# TiO2 (anatase): finding the uniaxial strain along z that gives a chosen volume per atom

At what uniaxial strain along z does the volume per atom of TiO2 (anatase) reach 11.51 Å³, within 0.02 Å³? Calculations with PBEsol in the unnamed plane-wave code answer this question. Runs are possible at 0, +0.6, +1.2, +1.8, +2.4 and +3 % and at no other setting.

The first run, at +3 %, gives 11.65 Å³. The current value is too high. Since stretching a crystal usually gives it more volume, the setting should move accordingly. The next run uses +1.2 %. Its value is 11.45 Å³. The last two runs define a straight line. It meets the target at roughly +1.74 %, so the next run is at +1.8 %. The value is 11.52 Å³. This meets the target of 11.51 Å³ within the tolerance. The search stops after three runs.

The runs discussed so far are summarised in the table below, in the sequence in which they were performed.

| strain (%) | volume per atom (Å³) |
|---|---|
| 3 | 11.65 |
| 1.2 | 11.45 |
| 1.8 | 11.52 |